**Finding the biaxial strain in the (0001) plane at which NaLi5P2 (P3m1) reaches a chosen volume per atom**

Calculations with PBEsol in VASP are used to find out which biaxial strain in the (0001) plane brings the volume per atom of NaLi5P2 (P3m1) to 15.72 Å³, to within 0.05 Å³. Calculations can only be carried out at the following settings: -2, -1, 0, +1 and +2 %.

The value at 0 %, the first setting tried, is 15.85 Å³.

At this stage the value is too high. Since stretching a crystal usually gives it more volume, the search moved to -2 %, and the calculation there gave 15.40 Å³.

The last two results suggest, using a straight line, that the target lies at about -0.6 %. The run at -1 %, the nearest available setting, gives 15.62 Å³.

In the end, no setting meets the tolerance. The target of 15.72 Å³ is bracketed by the neighbouring settings -1 % and 0 %, of which -1 % is closer, giving 15.62 Å³. If the result changes linearly between them, the target would be reached at about -0.6 %.